This section looks for the biaxial strain in its plane that gives BiSbTe3 (single layer) a film height of 7.357 Å, allowing a tolerance of 0.008 Å. The calculations were carried out with LDA in GPAW 26.7.0. Because the available runs cover just 0, +0.5, +1 and +2 %, the question can only be answered to the resolution of these settings.

Starting at 0 % gives a value of 7.374 Å. The first run used the setting at one end of the available range, and the value it gave was too high. This meant that only the settings on one side of it were left to try, so the next run used +0.5 %, which gave 7.335 Å. None of the available settings met the tolerance. The target, 7.357 Å, lies between the results for 0 % and +0.5 %, two neighbouring settings, and 0 % comes closest with 7.374 Å. Drawing a straight line between the two results gives an estimate of about +0.22 % for the target.